It is to be determined at which biaxial strain in the (110) plane the minimum direct gap of InCuSe2 (I-42d) is 0.697 eV, with a tolerance of 0.008 eV. HSE06 calculations in VASP 6.6.1 are used for this. For this question, results can be obtained at 0, +0.8, +1.6 and +2.4 % only.

A first run was made at 0 %, giving 0.852 eV.

As the value from the first run, made at the edge of the available settings, was too high, only settings on one side are left to be considered. The run with +1.6 % gives 0.747 eV.

A straight line through the last two runs reaches the target at about +2.36 %. The nearest available setting, +2.4 %, was run next and gave 0.695 eV.

The tolerance is met, so the search is ended here.